Finding the pressure at which Ga2O3 (R-3c) reaches a target minimum direct gap

This section determines which pressure brings the minimum direct gap of Ga2O3 (R-3c) to 3.23 eV within 0.03 eV, using PBEsol in VASP. Calculations are available only at 0, 3, 6 and 12 GPa.

Beginning at 0 GPa, the calculation returns 2.93 eV. A value that is too low at the extreme setting of the range leaves only one direction open. The search continued with 6 GPa and obtained 3.22 eV. This satisfies the tolerance around the target 3.23 eV, and the search concludes after two runs.